We sought the crystal among 13 crystals that contain cadmium whose effective electron mass is 0.24 mₑ, within 0.02 mₑ. The effective electron mass was calculated for one candidate at a time with r2SCAN in VASP.

The following table reports, for each candidate, the band gap obtained in earlier calculations.

```
candidate,structure,band gap (eV)
CaY4CdSe8,F-43m,1.751
Mg2Zn5CdO8,P1,1.539
MnCdSe2,Cm,1.464
Mg2Cd3Hg3Te8,P222,0.871
CdSiAs2,I-42d,1.083
Cd3HgTe3Se,Cm,0.438
CaCdSn2O6,R3,2.508
Zn3Cd3Te4SeS,P1,0.744
Cs2CdSeSO6,R3m,3.820
Cd4Te3Se,I-42m,1.065
TiCd2SiO6,Fm-3m,1.096
ScAlCdTe2S2,C2,2.020
Zn3CdHgSe5,Imm2,0.925
```

Earlier results for crystals that contain cadmium show that those with a larger band gap mostly have a larger effective electron mass. This trend guides the choice of candidates. Cs2CdSeSO6 was calculated first and gave an effective electron mass of 0.66 mₑ. Since the value was above the target, we chose a crystal with a smaller band gap. The choice was ScAlCdTe2S2, at 2.020 eV, which gave 0.88 mₑ. The value for ScAlCdTe2S2 moved away from the target, which the rule of thumb did not predict. Other factors besides the band gap are involved. To lower the result, the next candidate needed a smaller band gap. Cd3HgTe3Se, with 0.438 eV, gave 0.05 mₑ. A linear estimate from the last two results places the target near a band gap of 0.800 eV. The closest remaining candidate is Zn3Cd3Te4SeS (0.744 eV), which gave 0.12 mₑ. A linear estimate based on the last two results points to a band gap of about 1.269 eV. The next candidate was therefore TiCd2SiO6, at 1.096 eV, which gave 0.24 mₑ. It is therefore the crystal that was looked for. The search required five runs.